At which biaxial strain in the (001) plane does CdGeAs2 (Amm2) attain a volume per atom of 26.895 Å³, to within 0.020 Å³? This was determined from SevenNet-0 calculations performed with SevenNet. Calculations are available only at the following settings: -2, -1, 0, +1 and +2 %.

The search started at 0 % with a result of 26.805 Å³. Because stretching a crystal usually gives it more volume, a value that is too low indicates on which side the target lies. The next run was therefore made at +1 % and yielded 26.904 Å³. With the target of 26.895 Å³ reproduced within the tolerance, the search is complete.